Finding the pressure that gives ScInW2O8 (P-3m1) a chosen maximum zone-centre phonon frequency without LO shift

Which pressure gives ScInW2O8 (P-3m1) a maximum zone-centre phonon frequency without LO shift of 1046.89 cm⁻¹, to within 3.00 cm⁻¹? PBEsol runs in the unnamed plane-wave code settle this. Runs are possible only at the following settings: 0, 2, 4, 6 and 8 GPa.

Starting at 0 GPa, the result is 996.14 cm⁻¹. Since the first run sat at one end of the range and came out too low, only the settings on the opposite side are left. 4 GPa is next and gives 1022.67 cm⁻¹. A linear estimate from the last two runs gives about 7.7 GPa. The next run uses the nearest setting, 8 GPa, and gives 1047.67 cm⁻¹. This matches the target of 1046.89 cm⁻¹ within the tolerance, so the search ends after three runs.